Which strain along [100] under uniaxial stress gives CaCu2O3 (Pmmn) a mean nearest-neighbour distance of 1.933 Å, within 0.001 Å? Calculations with HSE06 in the unnamed plane-wave code settle this. We can run the calculations only at -3, -1.5, 0, +1.5 and +3 %.

Starting at 0 %, we obtain 1.925 Å. This is too low, and one run does not show which way to go, so we try -3 % next. It gives 1.935 Å.

The runs at -3 % and 0 % enclose the target, so we pick -1.5 % between them and obtain 1.929 Å. No setting reaches 1.933 Å within the tolerance. The target lies between the results for -3 % and -1.5 %, but neither comes close enough. The closest is -3 %, with 1.935 Å. A straight line between the two results reaches 1.933 Å at about -2.5 %.